At what pressure does the maximum zone-centre phonon frequency without LO shift of RbCl (rock salt) come to 119.77 cm⁻¹ (within 1.00 cm⁻¹)? To find out, we ran r2SCAN calculations in VASP. Runs can only be done at the following settings: 0, 0.5, 1 and 1.5 GPa.

Starting at 0.5 GPa, we get 127.27 cm⁻¹. That is too high, and from one run we cannot tell which way to go, so the second run is at 1.5 GPa. It gives 140.41 cm⁻¹. A straight line through the last two runs reaches the target at about −0.07 GPa. The nearest available setting is 0 GPa, which gives 119.52 cm⁻¹. This falls inside the tolerance, so the search is finished.